The aim was to find the share of S replaced by Se at which SnS2 (Fd-3m) attained a Young's modulus of 66.8 GPa within 0.7 GPa. Calculations were performed with PET-MAD-S 1.6 in UPET. Only the settings 0, 25, 50, 87.5 and 100 % were available for the calculations.

The starting point was 50 %, with a result of 62.9 GPa. The value so far was too low, so a second calculation was performed at 87.5 % to determine the direction. This gave 57.9 GPa. A straight line through the last two runs reached the target at about 21 %. The nearest available setting, 25 %, gave 66.6 GPa. The target of 66.8 GPa was thus met within the tolerance, and no further runs were made.